**Searching crystals of four elements for a target minimum direct gap**

Among 11 crystals of four elements, we look for a crystal whose minimum direct gap equals 2.64 eV within 0.08 eV. Each candidate is calculated in turn with LDA in SIESTA 5.4.2.

Earlier calculations provide the mean nearest-neighbour distance for every candidate, as the following table shows.

```
candidate            mean nearest-neighbour distance (Å)
Zn4SiGeO8 (I-4)                                    1.773
Mg2ZnCdO4 (R-3m)                                   2.128
Ga2In2AsP3 (Pmm2)                                  2.422
AgBiNCl (R3m)                                      2.485
YAl2GaN4 (C2/m)                                    2.044
MgHgTeSe (R3m)                                     2.660
Sc2GaInSe6 (R3)                                    2.607
MgTiGaIr (F-43m)                                   2.657
BaSrTi2O6 (P4/mmm)                                 2.111
ZrHf2Pb3O9 (P4/mmm)                                2.213
Mg3Zn3Se5S (Cm)                                    2.433
```

Earlier results for crystals of four elements show that those with a larger mean nearest-neighbour distance mostly have a smaller minimum direct gap, and this trend guides the choice among the candidates. A first calculation for Mg3Zn3Se5S gives 1.75 eV. Being below the target, this points to a crystal with a smaller mean nearest-neighbour distance, and BaSrTi2O6, at 2.111 Å, yields 1.87 eV. Since the result is too low, the next candidate has a smaller mean nearest-neighbour distance. For Zn4SiGeO8 (1.773 Å), we obtain 2.59 eV. The result identifies this crystal as the one sought.